# Finding the strain along [110] under uniaxial stress that gives Cu2ZnSnSe4 (I-4) the wanted volume per atom

For Cu2ZnSnSe4 (I-4), which strain along [110] under uniaxial stress gives a volume per atom of 22.71 Å³ within 0.02 Å³? Calculations with PET-OMAD-S in UPET 0.3.1 answer this. We can run at -2, -1, 0, +1 and +2 % and at no other setting.

First run, at 0 %: 22.63 Å³. The last result was too low. The next step follows because stretching a crystal usually gives it more volume. It is +2 %, which gives 22.78 Å³. By a straight line through the last two results, the target lies at about +1.1 %. Closest setting: +1 %. It gives 22.70 Å³. The result is close enough to 22.71 Å³. The search ends here, after three runs.

For reference, each run is listed below in sequence.

| strain (%) | volume per atom (Å³) |
|---|---|
| 0 | 22.63 |
| 2 | 22.78 |
| 1 | 22.70 |